My question here is simple: what biaxial strain in the (001) plane brings the isotopically pure lattice thermal conductivity at 300 K of Cu2ZnSnSe4 (I-4) to 5.82 W/(m K), give or take 0.10 W/(m K)? To find out, I ran r2SCAN calculations in the unnamed plane-wave code. The settings available to me were limited to -2, -1, 0, +1 and +2 %.

At 0 %, the result is 7.23 W/(m K).

That is too high, and one run does not tell me which way to go, so I tried +1 % next. It gives 6.55 W/(m K).

Fitting a straight line to the last two runs points to about +2.1 %. The nearest setting, +2 %, gives 5.85 W/(m K).

That is close enough to the target of 5.82 W/(m K), so the search ends after three runs.

Laid out in one place, and in the order in which they were made, the runs look like this.

```
strain (%)	lattice thermal conductivity at 300 K, single isotopes (W/(m K))
0	7.23
1	6.55
2	5.85
```